Calculations with PET-MAD-S 1.6+D3(BJ) in UPET are used to find out which share of In replaced by Al brings the formation energy of ScInN2 (Cm) to −1.362 eV/atom, to within 0.040 eV/atom. It should be kept in mind that runs are possible only at 0, 33.3, 66.7 and 100 %.

At 66.7 %, the first calculation gives −1.557 eV/atom.

The result lies below the target, but with only one run it is not clear which way to move. A second run at 0 % gives −1.150 eV/atom.

From the last two runs, a straight line would reach the target near 35 %. Since the nearest available setting is 33.3 %, the next run uses it and gives −1.350 eV/atom.

With this value inside the tolerance, the search is finished.

All of these runs are collected in the following table, in the order they were carried out.

| share replaced (%) | formation energy (eV/atom) |
|---|---|
| 66.7 | −1.557 |
| 0 | −1.150 |
| 33.3 | −1.350 |